Using PBEsol in CP2K 2026.2, we search for the strain along [110] under uniaxial stress at which the band gap of NaLaHfSnO6 (I-4) equals 4.014 eV to within 0.007 eV. All crystal structures had first been relaxed with r2SCAN, and the calculations were then carried out on those structures. The calculations, however, can be carried out only at -1.6, -0.8, 0, +0.8 and +1.6 %, so any answer has to come from among these settings.

Starting at 0 %, we obtain 3.973 eV.
That lies below the target. With only one run we do not yet know which way to move, so we add a run at +1.6 %, which yields 3.872 eV.
By a linear estimate from the last two runs, the target should lie at about -0.65 %. The run at -0.8 %, the nearest setting available, gives 3.995 eV.
That step moved the right way yet fell short, so the next run is at -1.6 %, further along, and it yields 4.013 eV.
This meets the target of 4.014 eV within the tolerance, which brings the search to an end.

The table below collects all of the runs just described, listed in the order in which they were carried out.

```
strain (%)	band gap (eV)
0	3.973
1.6	3.872
-0.8	3.995
-1.6	4.013
```